**Selecting one of the crystals that contain indium by its band gap**

The question is which of the 10 crystals that contain indium reaches a band gap of 0.66 eV within 0.07 eV. Each candidate gets its own calculation with GLLB-SC in GPAW. The structures were relaxed with PBE+D3(BJ) before these calculations.

Known beforehand is the mean atomic mass of every candidate:

| candidate | structure | mean atomic mass (u) |
|---|---|---|
| In2TeSe | Cm | 109.1 |
| GaIn3Te2Se2 | Cm | 103.4 |
| In2SeS | R3m | 85.2 |
| InBiSe3 | R3m | 112.1 |
| YInSe2S | R3m | 78.7 |
| GaInSeS | P3m1 | 73.9 |
| InBr3 | C2/m | 88.6 |
| InSe | P6_3/mmc | 96.9 |
| In2S3 | P-3m1 | 65.2 |
| InS | C2/m | 73.4 |

In crystals that contain indium, mean atomic mass and band gap mostly move in opposite directions, according to earlier results. So a higher mean atomic mass points to a smaller band gap. This guides the choice.

The first calculation, for In2SeS, gives 1.17 eV. Since this exceeds the target, the search moves to a higher mean atomic mass. InSe has 96.9 u and gives 0.97 eV. This is above the target. A candidate with a higher mean atomic mass is needed, and In2TeSe (109.1 u) is chosen. It gives 0.60 eV. This crystal matches the target. The search ends after three runs.